We looked among 9 point defects in crystals that contain phosphorus for one whose change in volume per atom came to 1.9 %, within 0.1 %, calculating one candidate after another with LDA in GPAW. For each candidate, the distance to the site's neighbours was known from previous calculations. These values are collected in the following table.

```
candidate  crystal structure                      defect  mean distance to neighbours (Å)
ZnCdPF                 P-6m2  Se-doped, cell of 32 atoms                             2.52
LiAlPI                   R3m                    14.3% Zn                             2.32
AlInAsP                  R3m  Ge-doped, cell of 28 atoms                             2.47
AlIn2AsP2               P3m1  Te-doped, cell of 24 atoms                             2.79
Hf3Si3P8                Imm2  Ta-doped, cell of 28 atoms                             2.50
Al2AsP                 P-4m2  Ge-doped, cell of 32 atoms                             2.42
Al4GaP5                  I-4  Si-doped, cell of 30 atoms                             2.40
Hf2Ru2AsP                P-6  Pb-doped, cell of 36 atoms                             2.78
Ga2AsP                 P-4m2                       5% Hg                             2.51
```

This rule held for point defects in crystals that contain phosphorus in earlier results: those with a larger distance to the site's neighbours mostly had a larger change in volume per atom. It shaped the order of the search.

The search began with Ga2AsP with 5% Hg, which gave 0.7 %. With the result too low, the next pick was Pb-doped Hf2Ru2AsP, whose distance to the site's neighbours was larger at 2.78 Å. It gave 1.7 %. Fitting a straight line to the two latest results gave a distance to the site's neighbours of about 2.83 Å. The nearest remaining candidate, Te-doped AlIn2AsP2 with 2.79 Å, yielded 2.4 %. The search ended without a match. Judging by the results so far and the rule that had guided the search, the crystal we wanted should have had a distance to the site's neighbours between 2.78 Å and 2.79 Å, yet none of the untried candidates fell in that range. The closest result, after three runs, was that of Pb-doped Hf2Ru2AsP, at 1.7 %.